Share of As replaced by Sb as a control parameter for the lattice parameter c of As2O3 (P2_1/c)

This section determines which share of As replaced by Sb brings the lattice parameter c of As2O3 (P2_1/c) to 7.04 Å within 0.01 Å, using PBE+D3(BJ) in Quantum ESPRESSO 7.5. Calculations are available only at 0, 37.5, 75 and 100 %.

The first run, at 37.5 %, gives 6.84 Å.

The result lies below the target. To find out which way to move, a second run is made at 0 %, giving 6.76 Å.

The last step went in the wrong direction, so the next run is made on the other side, at 75 %. It gives 6.88 Å.

This moved toward the target without reaching it. Continuing in the same direction to 100 % gives 7.04 Å.

This meets the target 7.04 Å within the tolerance, and no further run is needed.

The table below lists all runs described above in the order in which they were carried out.

| share replaced (%) | c (Å) |
|---|---|
| 37.5 | 6.84 |
| 0 | 6.76 |
| 75 | 6.88 |
| 100 | 7.04 |